The band gap of ZnO (rock salt) is to be brought to 1.838 eV, within 0.006 eV, by choosing the shear strain between [110] and [001]. G0W0@PBE calculations in ABINIT are used. The calculations used structures relaxed beforehand with PBE. Runs can be made at 0, +1.5, +3 and +4.5 % only.

The first run is made at +1.5 %. The result is 1.852 eV. This exceeds the target. A second run is needed to find the direction. At +3 %, the value is 1.820 eV. The search found no setting within the tolerance. The target of 1.838 eV falls between the results for +1.5 % and +3 %. No setting lies between these two. The best result is that for +1.5 %, 1.852 eV. A linear estimate puts the target at about +2.2 %.